The question is at which biaxial strain in the (10-10) plane the density of Hf (hcp) reaches 13.76 g/cm³, within 0.02 g/cm³. Calculations with PET-OMAD-S in UPET 0.3.1 answer it. The calculations cover only the settings -1.5, -0.75, 0, +0.75 and +1.5 %.

The first run, at 0 %, gives 13.65 g/cm³. So far the value is too low. It is known that stretching a crystal usually lowers its density. The search therefore moves to −1.5 %, which gives 13.90 g/cm³. A straight line through the last two runs reaches the target at about −0.66 %. The nearest setting available is −0.75 %. It gives 13.77 g/cm³. With this, the target is reached. Three runs were needed in total.